Objective: find the number of layers at which the ionisation energy of MoTe2 (P6_3/mmc) reaches 4.764 eV, within 0.006 eV. Method: PBE+D2 calculations in Quantum ESPRESSO 7.5. Structural relaxation was done separately, with rev-vdW-DF2, prior to these calculations. Only the settings 1, 2, 3 and 4 layers can be run.

Run 1 at 4 layers: 4.688 eV. Result of the first run, made at an extreme setting: too low. This leaves settings on one side only. 3 layers is run next and gives 4.718 eV. The last step went in the right direction but not far enough. The next run is at 2 layers, further on. It gives 4.766 eV. The target of 4.764 eV is met within tolerance, and the search stops here.